# Formation energy of crystals of space group Immm that contain oxygen: search for a target value

This section searches 8 crystals of space group Immm that contain oxygen for a formation energy of -2.37 eV/atom, within 0.03 eV/atom. Calculations are done individually with SevenNet, using SevenNet-0+D3(BJ). Candidates and their known mean atomic masses:

```
candidate  mean atomic mass (u)
SiGeO4                    27.45
HfSiGe2O8                 39.99
Mg3Zn2O5                  28.37
HfTi2SiO8                 35.86
HfSiSn2O8                 47.67
Zr2HfSiO8                 43.08
Hf2TiSnO8                 54.30
Mg2ZnO3                   27.00
```

The selection uses a trend from earlier results for crystals of space group Immm that contain oxygen: where the mean atomic mass is higher, the formation energy is mostly lower. First run: HfSiSn2O8, with a formation energy of -2.41 eV/atom. Since the value is below the target, Zr2HfSiO8 is chosen next for its lower mean atomic mass of 43.08 u. It yields -3.18 eV/atom. The result for Zr2HfSiO8 does not follow the trend in mean atomic mass. The search is continued with this in mind. Since the value is below the target, Mg2ZnO3 is chosen next for its lower mean atomic mass of 27.00 u. It yields -2.39 eV/atom. The target is reached with Mg2ZnO3 (-2.39 eV/atom), after three runs.